Goal: a uniaxial stress of -7.665 GPa (within 1.000 GPa) for TaCo3 (Cu3Au type), to be reached by adjusting the strain along [111] under uniaxial stress. All runs used r2SCAN in VASP 6.6.1. Only the settings -3, -1.5, +1.5 and +3 % were available for runs.

Started at +3 %. Result: 12.838 GPa.

The value so far was too high. Since more stretching needs more tensile stress, the next run used -1.5 %, on the side this pointed to, and gave -7.143 GPa.

The search ended here, since the result was inside the tolerance. Total: two runs.